For AuSn (NiAs type), the aim is to locate the strain along [0001] under uniaxial stress at which the uniaxial stress equals -0.6 GPa within 0.1 GPa. The runs below were done with HSE12 in the unnamed plane-wave code. For this question the available runs cover -1, -0.5, +0.5 and +1 % only.

Starting at -1 %, the calculation gives -1.4 GPa. Given that more stretching needs more tensile stress, a result that is too low calls for a move toward +0.5 %. The run there gives 0.6 GPa.

A linear estimate from the last two results puts the target near -0.40 %, so the next run is at -0.5 %, the closest setting available, and gives -0.7 GPa. This meets the target of -0.6 GPa within the tolerance, and the search is complete.

The table that follows lists each of these runs in turn, in the order they were made.

```
strain (%)  uniaxial stress (GPa)
-1                           -1.4
0.5                           0.6
-0.5                         -0.7
```